For CsPbBr3 (cubic perovskite), the aim is to find the strain along [111] under uniaxial stress at which the uniaxial stress becomes 0.10 GPa, within 0.02 GPa. This was done with PBEsol, using CP2K. I should say that runs are possible at -1.6, -0.8, +0.8 and +1.6 % and at nothing in between.

I started at -0.8 %, which gave -0.09 GPa.
The value so far is too low. Since more stretching needs more tensile stress, the next setting belongs on the side that corrects this, so I tried +1.6 %, which gives 0.18 GPa.
Going by a straight line through the last two points, the target should be reached near +0.89 %. The nearest available setting, +0.8 %, gave 0.09 GPa.
That meets the target within the tolerance, so there was no need to go further. In all, the search used three runs.